We are looking for a crystal among 10 crystals that contain lanthanum with a minimum direct gap of 4.818 eV, give or take 0.100 eV. Each candidate is calculated in turn with PBEsol in VASP.

Earlier calculations give the mean nearest-neighbour distance for each candidate:

```
candidate          mean nearest-neighbour distance (Å)
LaSc2AlO6 (R3)                                   2.014
BaLa2Cl8 (C2/m)                                  2.889
LaBO3 (Pnma)                                     1.586
LaNbS4 (C2/c)                                    2.454
KLa2TaO6 (P2_1/c)                                2.118
LaLuY2O6 (Pm)                                    2.248
SrLa3As3S (P-6m2)                                2.908
La4Zr2HfO12 (R-3)                                2.131
La5LuO9 (R3)                                     2.334
LaScAl2O6 (Fm-3m)                                2.003
```

The choice is guided by a trend seen in earlier results for crystals that contain lanthanum: the ones with a larger mean nearest-neighbour distance mostly have a smaller minimum direct gap.

The first candidate, BaLa2Cl8, gives 4.063 eV. The result is below the target, so we move to a smaller mean nearest-neighbour distance and try La5LuO9, at 2.334 Å. It gives 3.912 eV. The result for La5LuO9 went the wrong way, so the mean nearest-neighbour distance alone does not decide it. We continue with the search. To bring the value up, we choose a crystal with a smaller mean nearest-neighbour distance, namely La4Zr2HfO12 (2.131 Å). The result is 4.060 eV. Too low, so the next candidate should have a smaller mean nearest-neighbour distance. We take LaScAl2O6 (2.003 Å) and get 1.783 eV. The result for LaScAl2O6 moved away from the target, against the rule of thumb, so the mean nearest-neighbour distance is not all that counts here. We carry on with the search. Since that falls short, we go for a smaller mean nearest-neighbour distance. LaBO3, with a mean nearest-neighbour distance of 1.586 Å, gives 4.820 eV. So this crystal matches within the tolerance, and the search stops here.